### The elastic constant C11 of crystals that contain carbon: a screening for a target value

Out of 13 crystals that contain carbon, one is sought whose elastic constant C11 equals 244.4 GPa within 10.0 GPa. The elastic constant C11 is computed candidate by candidate with MACE-MPA-0 in MACE.

Previous calculations have determined the formation energy of all candidates. The table gives these results.

| candidate | structure | formation energy (eV/atom) |
|---|---|---|
| Ta2NbC3 | I4/mmm | -0.61 |
| Ti4Al2CO | P-3m1 | -1.11 |
| TiVCN | P4mm | -1.08 |
| Si7C5 | P3m1 | 0.09 |
| Ti7TaC4 | R3m | -0.67 |
| HfNb4C5 | R-3m | -0.66 |
| Mn6Zn2SeC | P4/mmm | 0.36 |
| Nb3Mo3C4 | P4mm | -0.28 |
| ZrFeBC | P4mm | -0.36 |
| HfTaWC | P-6m2 | -0.25 |
| In2CO | P4/mmm | -0.02 |
| Zr5As3C2 | R-3m | -0.93 |
| Mn6Hg2CN | P4/mmm | -0.02 |

Earlier results for crystals that contain carbon show that the formation energy and the elastic constant C11 mostly move in opposite directions. This trend guides the choice of candidates.

For the first candidate, TiVCN, the elastic constant C11 is 523.4 GPa. The target lies below this value. The next crystal should have a higher formation energy, and Nb3Mo3C4, at -0.28 eV/atom, is chosen. Its result is 508.8 GPa. This result is too high. A crystal with a higher formation energy is taken next. This is Mn6Zn2SeC, with a formation energy of 0.36 eV/atom, and it gives 244.1 GPa. This is the crystal that was looked for. No further candidate needs to be examined.